Sought here is a crystal among 11 crystals that contain tantalum with a longitudinal speed of sound of 6.652 km/s, within 0.080 km/s. Values come from PET-OMat-S in UPET 0.3.1, one candidate at a time.

Known values of the volume per atom, from earlier calculations, for each candidate:

\begin{tabular}{lr}
\hline
candidate & volume per atom (Å³) \\
\hline
Ta4WMo3N8 (C2/m) & 10.479 \\
TaVC2 (P3m1) & 12.588 \\
Ta4Si3Ge (Pmmm) & 16.163 \\
Li2TaSbO6 (R3) & 10.743 \\
Ta2Al3Ru3 (Pmmm) & 15.172 \\
Ta8Si7C (Fm-3m) & 16.500 \\
TiTaNb2Ni8 (R3m) & 12.849 \\
Ta5MoC6 (C2/m) & 11.104 \\
Ta4VN5 (P-6m2) & 10.535 \\
TaGaCd2P4 (Pmm2) & 24.054 \\
TiTaPtRu (Pmmm) & 15.752 \\
\hline
\end{tabular}

Among crystals that contain tantalum, earlier results show that a larger volume per atom mostly goes with a lower longitudinal speed of sound, and the choice follows this.

A first calculation, for TiTaPtRu, returns 4.775 km/s. Too low. Turning to a smaller volume per atom, the next candidate is Ta4WMo3N8 (10.479 Å³), which gives 6.920 km/s. Drawing a straight line through the last two points suggests a volume per atom of roughly 11.138 Å³, so Ta5MoC6 (11.104 Å³) is next. It gives 6.471 km/s. Below target, so the search moves to a smaller volume per atom: Ta4VN5 at 10.535 Å³ gives 6.792 km/s. Since the result exceeds the target, Li2TaSbO6 follows, with a larger volume per atom of 10.743 Å³, and yields 6.661 km/s. The search ends here, after five runs: this crystal meets the target, 6.652 km/s.